## How to search films with (100) faces for a target work function

Which of these 16 films with (100) faces has a work function of 3.33 eV, to within 0.08 eV? To find out, we calculate the work function for one candidate at a time, using PBE in Quantum ESPRESSO 7.5. For each candidate, the mean nearest-neighbour distance is already known from earlier calculations. The table that follows lists them.

```
candidate        crystal structure    film  mean nearest-neighbour distance (Å)
PtGe(100)                     Pnma   8.7 Å                               2.5031
Sn(100)                   I4_1/amd   5.9 Å                               2.9650
TiRuO4(100)                   Cmmm   6.5 Å                               1.8894
NiPd(100)                     Pmmn   6.7 Å                               2.4807
CaMnSi(100)                 P4/nmm   7.9 Å                               2.5457
TaVN2(100)                    Imm2   8.6 Å                               2.0699
LaScSi(100)                 I4/mmm   6.5 Å                               2.9177
NaYBi(100)                  I4/mmm   6.7 Å                               3.2033
Zr6CN5(100)                   C2/m   4.9 Å                               2.2336
TiFeSb4(100)                  I422  13.3 Å                               2.7504
RuCS(100)                   Pmn2_1   4.3 Å                               1.8372
BaCuRuAs2(100)               I-4m2   6.2 Å                               2.5581
Cs2ZrAsP(100)                 Immm  10.4 Å                               2.9203
MnCoSi(100)                   Pnma   5.7 Å                               2.3009
Ti2CoNiSi2(100)             Pmn2_1   7.3 Å                               2.3459
BaYAs(100)                  I4/mmm   6.7 Å                               3.1487
```

Earlier results for films with (100) faces show that those with a larger mean nearest-neighbour distance mostly have a smaller work function. We can use this to guide our choice among the candidates.

The first candidate is BaCuRuAs2(100). Its work function comes out as 3.19 eV. Too low, so next comes PtGe(100) with a smaller mean nearest-neighbour distance of 2.5031 Å, giving 4.80 eV. The result is above the target. Moving to a larger mean nearest-neighbour distance leads to CaMnSi(100), whose mean nearest-neighbour distance is 2.5457 Å. The calculation gives 3.30 eV. This falls within the tolerance, so the search is complete after three runs, and this crystal is our answer.